# Finding a target formation energy among crystals that contain tantalum

This memo tracks a search through 11 crystals that contain tantalum for a formation energy of -0.6417 eV/atom, within 0.0900 eV/atom. Each candidate is run separately with PBEsol in GPAW 26.7.0. We already have the volume per atom of every candidate from earlier calculations. The table sums it up.

```
candidate    structure  volume per atom (Å³)
ZrTaN2           P-3m1                11.344
Ta3NbSe16I2       F222                25.727
CsNaTa2O6       P4/mmm                13.023
TaW3Si7Ge         Imm2                13.843
TaNbO4            Cmmm                11.657
Ta2Nb3Mo         P-3m1                17.107
TaVC              P3m1                12.226
TaW2CN2          P-6m2                10.310
KTa2AgS6          Cmmm                20.538
TiTaN2           P-3m1                10.160
TaWSi2Ge2       P4/mmm                14.624
```

Earlier results for crystals that contain tantalum show that a larger volume per atom mostly goes with a higher formation energy. We use that to guide the choice.

For the first candidate, TaNbO4, the formation energy is -2.6342 eV/atom.

The result is below target, so a larger volume per atom is called for. KTa2AgS6 has 20.538 Å³ and comes out at -0.7332 eV/atom.

Since the value is too low, we try Ta3NbSe16I2, which has a larger volume per atom of 25.727 Å³. Result: -0.5827 eV/atom.

This crystal fits the requirement, which wraps up the search after three runs.